## Finding a crystal with a given formation energy among crystals that contain titanium

Using the unnamed code with r2SCAN, the formation energy was computed candidate by candidate to find which of 12 crystals that contain titanium comes to -0.59 eV/atom within 0.10 eV/atom.

Listed below is the mean nearest-neighbour distance for each candidate, as known from earlier calculations.

| candidate | mean nearest-neighbour distance (Å) |
|---|---|
| Ti2Ni3S2 (R-3m) | 2.285 |
| TiTaCN (P4/mmm) | 2.178 |
| TiTa2Al9 (Fmmm) | 2.699 |
| Ti2Mo2CN (I-4m2) | 2.018 |
| SrTi2SnO6 (P4/mmm) | 2.115 |
| BaSrHfTiO6 (F-43m) | 2.160 |
| TiTaNb2C4 (P4/mmm) | 2.221 |
| La2TiNiO6 (Fm-3m) | 2.095 |
| ZrTiC (R3m) | 2.182 |
| TiMnCo4Sn2 (P4/mmm) | 2.600 |
| HfTi2NbSi4 (Pmmm) | 2.620 |
| HfTi2TaN4 (Pmm2) | 2.160 |

For crystals that contain titanium, earlier results indicate that the formation energy is mostly higher where the mean nearest-neighbour distance is larger. This relation was used to choose candidates.

1. The first candidate is HfTi2TaN4, with a calculated formation energy of -1.67 eV/atom.
2. Below target. Next is Ti2Ni3S2, chosen for its larger mean nearest-neighbour distance (2.285 Å), with the result -0.51 eV/atom.

Because this result lies within the tolerance, this crystal is the one sought, identified after two runs.